Which of these 9 crystals of space group P-3m1 has an effective hole mass of 0.4 mₑ, to within 0.1 mₑ? We find out by calculating candidates one after another with mBJ in VASP. Before these calculations, the structures were relaxed with a different method, r2SCAN. Here is the band gap of each candidate, taken from earlier calculations:

```
candidate   band gap (eV)
CdPb2Te3             0.57
BaSr2Zr3O9           4.25
LaYAl2O6             4.94
ScAl2BiO6            3.17
HfTi2Pb3O9           2.84
BaSr2Hf3O9           5.17
SrCa2Te3             2.22
YScAl2O6             5.42
SrCa2S3              3.48
```

Earlier work on crystals of space group P-3m1 gives a useful rule of thumb: larger band gap, mostly larger effective hole mass. That is what steers the next pick. For the first candidate, BaSr2Zr3O9, the effective hole mass is 1.5 mₑ. Since the value is too high, we try SrCa2Te3, which has a smaller band gap of 2.22 eV. Result: 0.4 mₑ. The search is done, since this crystal is the match. Total: two runs.